One candidate at a time, the ionisation energy is calculated with r2SCAN in VASP 6.6.1 until one of 10 films with (010) faces gives 5.7 eV within 0.1 eV. Known mean nearest-neighbour distance per candidate, taken from previous calculations:

```
candidate        crystal structure    film  mean nearest-neighbour distance (Å)
MgZn2Se3(010)                 Imm2  18.3 Å                                2.446
ZnWO4(010)                    P2/c  11.4 Å                                1.865
ZrHfSe4(010)                P2_1/m   5.9 Å                                2.594
TiO2(010)                     Pbcn  11.2 Å                                1.851
LiInSe2(010)                Pna2_1   4.2 Å                                2.484
BaAg2SnS4(010)                I222  10.7 Å                                2.516
Tl3AsSe2S(010)                  Cm  14.4 Å                                2.630
Al3As2P(010)                  Imm2  17.9 Å                                2.393
Al2InSb2As(010)                 Cm   6.6 Å                                2.556
Al5SbAs2P2(010)               Imm2   4.0 Å                                2.363
```

Guide for the search: in films with (010) faces, earlier results pair a larger mean nearest-neighbour distance mostly with a lower ionisation energy.

First candidate: TiO2(010), with an ionisation energy of 7.4 eV. Since the value is above the target, Al3As2P(010) follows, with its larger mean nearest-neighbour distance of 2.393 Å. It gives 5.7 eV. That matches the target within tolerance. The search ends with this crystal.